For GaBP2 (R3m), we searched for the biaxial strain in the (0001) plane at which the strain normal to the plane equals -0.52 % to within 0.05 %, using PBE as implemented in Quantum ESPRESSO. Runs could be performed only at -1.6, -0.8, +0.8 and +1.6 %.

Starting at -0.8 %, we obtain 0.27 %. Our value is too high. We know that a crystal that is stretched in a plane usually gets thinner across it, so the next setting to try is +0.8 %, and it yields -0.26 %. A straight line through the last two runs reaches the target at about +1.58 %. The nearest available setting is +1.6 %, which gives -0.52 %. With this, the target of -0.52 % is met within the tolerance, and the search is finished after three runs.